### Choosing among crystals of three elements by maximum zone-centre phonon frequency without LO shift

Exercise: which of 14 crystals of three elements has a maximum zone-centre phonon frequency without LO shift of 682.0 cm⁻¹, within 10.0 cm⁻¹? The maximum zone-centre phonon frequency without LO shift is calculated with revPBE in GPAW, one candidate at a time.

Earlier calculations give the volume per atom of each candidate. They are listed below.

| candidate | structure | volume per atom (Å³) |
|---|---|---|
| Zn2TeSe | P3m1 | 27.2 |
| ZrNiSn | half-Heusler | 19.6 |
| NbNiSi | half-Heusler | 15.4 |
| MgBe2P2 | P-3m1 | 14.6 |
| InCuTe2 | P-4m2 | 32.0 |
| CaGa2P2 | P6_3/mmc | 22.2 |
| GaAlP2 | P3m1 | 21.5 |
| Hf2ZnSi | P4/mmm | 18.2 |
| TlPbI3 | cubic perovskite | 53.8 |
| GaAlN2 | P3m1 | 11.6 |
| AlBiSb2 | P-4m2 | 37.6 |
| MgBe2As2 | P-3m1 | 16.5 |
| TiNiSi | half-Heusler | 14.7 |
| LiInTe2 | P-4m2 | 35.0 |

Among crystals of three elements, a larger volume per atom mostly goes with a lower maximum zone-centre phonon frequency without LO shift. This is known from earlier results, and it guides our choice. We start with ZrNiSn. The result is 217.8 cm⁻¹. The value falls short of the target. Next is GaAlN2, with a smaller volume per atom, namely 11.6 Å³. The calculation gives 687.8 cm⁻¹. This matches the target of 682.0 cm⁻¹, so this crystal is the answer.